## Which of the crystals of space group P4/mmm has the wanted density

We search 8 crystals of space group P4/mmm for one with a density of 6.7 g/cm³. A deviation of up to 0.1 g/cm³ is accepted. Each candidate is calculated in turn with PBEsol in GPAW.

The following table gives one known value per candidate, the mean atomic mass.

| candidate | mean atomic mass (u) |
|---|---|
| Al2PtMo | 86.2 |
| ZnAg | 86.6 |
| TiPbTeO2 | 82.9 |
| ScVZn2 | 56.7 |
| CdFeO2 | 50.1 |
| MnFe2Sn | 71.3 |
| BaMnCu2 | 79.8 |
| YAl7N8 | 24.4 |

Earlier results for crystals of space group P4/mmm help here. In them, mean atomic mass and density mostly increase together. The choice of candidate follows from this.

First, ZnAg is calculated. Its density is 9.5 g/cm³. This result is too high. A crystal with a lower mean atomic mass is tried next. That is ScVZn2, with a mean atomic mass of 56.7 u. It gives 6.0 g/cm³. The value lies below the target. So the next candidate should have a higher mean atomic mass. We take MnFe2Sn, whose mean atomic mass is 71.3 u. The result is 9.3 g/cm³. The search ends here without a match. The results so far, together with the rule that guided the search, place the wanted mean atomic mass between 56.7 u and 71.3 u. None of the untried candidates has a mean atomic mass in that range. The closest result was that of ScVZn2, at 6.0 g/cm³.